It was to be determined at which biaxial strain in the (0001) plane the Fermi velocity of TiMoN2 (P-6m2) comes to 1.971 ×10⁵ m/s within 0.008 ×10⁵ m/s. Calculations were performed with FLEUR at the PBEsol level. Only the settings -1, 0, +1 and +2 % can be used for the runs.

A first calculation was made at 0 %, yielding 2.082 ×10⁵ m/s.

The first value lies above the target. To establish which way to proceed, a second run was carried out at +2 %. The result was 1.966 ×10⁵ m/s. The target of 1.971 ×10⁵ m/s is thus met within the tolerance, and the search is ended after two runs.